Which strain along the line at right angles to a shortest lattice vector under uniaxial stress brings the band gap of VReSe2S2 (single layer) to 1.012 eV, within 0.005 eV? Calculations with PBE in FLEUR can answer this. Runs are possible at -1, -0.5, 0, +0.5 and +1 % and at no other settings.

At 0 %, the calculation gives 1.065 eV.

Because the result is too high and the trend is not yet known, I ran a second calculation at -0.5 %. The result was 1.089 eV.

Linearly, the target would be reached at about +1.10 %. The nearest setting available is +1 %, and it yields 1.011 eV.

The result is within the tolerance, which ends the search after three runs.